### Searching among crystals of space group P-42m for a given bulk modulus

We search 15 crystals of space group P-42m for a bulk modulus of 65 GPa, within 6 GPa, calculating one candidate at a time with PBEsol in VASP.

The following table gives the mean nearest-neighbour distance of every candidate, as found in earlier calculations.

```
candidate,mean nearest-neighbour distance (Å)
Al4SbAs2P,2.452
Si5GeSn2,2.440
Y2ScGaN4,2.086
Ga4AsPN2,2.117
LiNbAg2S4,2.380
AlGa2BP4,2.155
AlGaIn2N4,1.980
Al4Sb2AsP,2.486
ZnAl2Te4,2.641
Li2NbAgS4,2.367
Al4Bi2SbAs,2.591
ScAl2InN4,1.968
Si5GeC2,2.055
ZnIn2S4,2.376
Li2HgI4,2.748
```

To decide which candidate to try, we rely on earlier results for crystals of space group P-42m, in which those with a larger mean nearest-neighbour distance mostly have a lower bulk modulus.

Al4Bi2SbAs is calculated first, and its bulk modulus is 52 GPa.

Since the result is below the target, we turn to a crystal with a smaller mean nearest-neighbour distance, namely Al4Sb2AsP (2.486 Å). It gives 64 GPa.

This crystal satisfies the target of 65 GPa, which ends the search.